Searching among crystals of space group R3 that contain sulfur for a target band gap

To find the crystal among 11 crystals of space group R3 that contain sulfur whose band gap is 3.000 eV, within 0.060 eV, the candidates were calculated one by one with GPAW at the PBEsol level. Earlier calculations provide the formation energy of all the candidates, and these values are collected in the following table.

| candidate | formation energy (eV/atom) |
|---|---|
| Co4Sb3AsS4 | -0.4873 |
| MgTiSb2S6 | -0.8029 |
| MgHgSi2S6 | -0.6529 |
| Ag6SbPS6 | -0.1131 |
| Zn6TeSeS4 | -0.6953 |
| Li2CrGeS6 | -0.5404 |
| Mg3SeS2 | -1.3554 |
| MgTiBi2S6 | -0.8527 |
| Li2WSnS6 | -0.6683 |
| Pt3Se4S2 | -0.4039 |
| MgTiAs2S6 | -0.7131 |

Since earlier results for crystals of space group R3 that contain sulfur show that a higher formation energy generally comes with a smaller band gap, this was used as a guide in the search.

The first calculation was done for Ag6SbPS6, and the result is 0.822 eV. Because the last result is too low, MgTiBi2S6 was taken next, as its formation energy of -0.8527 eV/atom is lower, and the calculation gives 0.793 eV. Contrary to the rule of thumb, the result for MgTiBi2S6 went away from the target, showing that the formation energy is not all that counts, and so the search carries on. Since the result is too low, I chose a crystal with a lower formation energy next, namely Mg3SeS2 (-1.3554 eV/atom), and it gives 2.978 eV. This value is sufficiently close to the target, so this crystal is the one the search was aiming for.